### Determination of the thickness of a film with (11-20) faces that gives ZnSiN2 (P3m1) a prescribed ionisation energy

Calculations with PBEsol in VASP are used to find the thickness of a film with (11-20) faces at which the ionisation energy of ZnSiN2 (P3m1) comes to 5.43 eV, allowing a deviation of 0.02 eV. The available settings are restricted to 4.6, 6.1, 7.6 and 9.1 Å, and no intermediate values can be computed.

Starting at 9.1 Å, one obtains 5.18 eV. A value that is too low at the extreme setting used first confines the search to one side. Accordingly, the next run is made at 7.6 Å and gives 5.24 eV. The direction was right, the distance too small. A run at 6.1 Å, beyond the last setting, gives 5.43 eV. The deviation from the target is within the tolerance, and the search ends here.